Among 8 crystals of space group P3m1, one with a band gap of 0.6 eV, within 0.1 eV, was sought. Each candidate was calculated in turn with r2SCAN in GPAW. These calculations used structures relaxed previously with PBE.

The candidates, with their mean atomic mass as already known:

| candidate | mean atomic mass (u) |
|---|---|
| SiGe3 | 61.49 |
| HfSi4C5 | 35.09 |
| Al3GaB2N6 | 21.36 |
| ZnSnN2 | 53.03 |
| BaCaAl4Si2Pb2 | 75.59 |
| AlGaSbAs | 73.35 |
| CoNiGe | 63.42 |
| ScCuS2 | 43.16 |

For crystals of space group P3m1, a higher mean atomic mass had mostly gone with a smaller band gap in earlier results, and this was used to decide which candidate to try.

The calculation for Al3GaB2N6, taken first, gave 4.1 eV.

Since the value exceeded the target, AlGaSbAs, with its higher mean atomic mass of 73.35 u, was taken next, giving 0.6 eV.

Its result matched 0.6 eV within the tolerance, which made it the crystal looked for.